For WMo2S6 (Cm) I looked for the strain along [010] under uniaxial stress that gives a volume per atom of 17.10 Å³, accepting a deviation of up to 0.02 Å³. The calculations were done with PBE+D3(BJ) in VASP 6.6.1. The settings open to me are -1.5, -0.75, 0, +0.75 and +1.5 %. Nothing in between can be run.

My first setting was +1.5 %, which gives 17.39 Å³.
The value so far is too high. Since stretching a crystal usually gives it more volume, I moved to 0 %, which gave 17.24 Å³.
A straight line through the last two runs reaches the target at about -1.40 %. The nearest available setting is -1.5 %, which gives 17.09 Å³.
This value is acceptable, and I stopped the search.